Finding the biaxial strain in the (0001) plane at which W2Te3Se (P3m1) reaches a target density

The question here is the biaxial strain in the (0001) plane at which the density of W2Te3Se (P3m1) comes to 10.25 g/cm³, within 0.03 g/cm³. It is answered by calculations with PBE+D3(BJ) in VASP. Calculations can be done at -2.4, -1.6, -0.8 and 0 % and at no other setting.

A first calculation at 0 % yields 9.94 g/cm³. It is known that stretching a crystal usually lowers its density. With the current value too low, the search continues at −0.8 %, which yields 10.07 g/cm³. A straight line through the two latest results crosses the target near −1.91 %. The closest available setting is −1.6 %, and it yields 10.20 g/cm³. The last change went the right way without reaching the target. Continuing to −2.4 % gives 10.33 g/cm³. No available setting meets the target. The target of 10.25 g/cm³ falls between the results of the neighbours −2.4 % and −1.6 %, neither of which is close enough, and the nearer one is −1.6 % at 10.20 g/cm³. Linear interpolation places the target at about −1.91 %.

Every run described above is included in the table below, which keeps the order in which the runs were made.

```
strain (%),density (g/cm³)
0,9.94
-0.8,10.07
-1.6,10.20
-2.4,10.33
```